We look for the strain along [110] under uniaxial stress that brings the Fermi velocity of InCdTeSe (P4/mmm) to 10.988 ×10⁵ m/s (tolerance 0.070 ×10⁵ m/s), calculating with PBE in FLEUR. Structures come from an earlier relaxation with PBEsol. Settings available for runs: 0, +1.5, +3 and +4.5 %. Intermediate values are not covered.

The first run, at 0 %, gives 11.423 ×10⁵ m/s. +3 % is tried next and gives 11.129 ×10⁵ m/s. It was the only direction left, because the first run used an extreme setting and its value was too high.

A straight line through the last two runs reaches the target at about +4.4 %. The nearest available setting is +4.5 %, which gives 10.774 ×10⁵ m/s. The closest result is 11.129 ×10⁵ m/s for +3 %, which is still outside the tolerance. Its neighbour setting gives a result on the other side of 10.988 ×10⁵ m/s, so the target lies between +3 % and +4.5 %. A straight line through both results crosses the target at about +3.6 %.

Below is the full list of runs described above, in chronological order.

\begin{tabular}{lr}
\hline
strain (\%) & mean Fermi velocity (×10⁵ m/s) \\
\hline
0 & 11.423 \\
3 & 11.129 \\
4.5 & 10.774 \\
\hline
\end{tabular}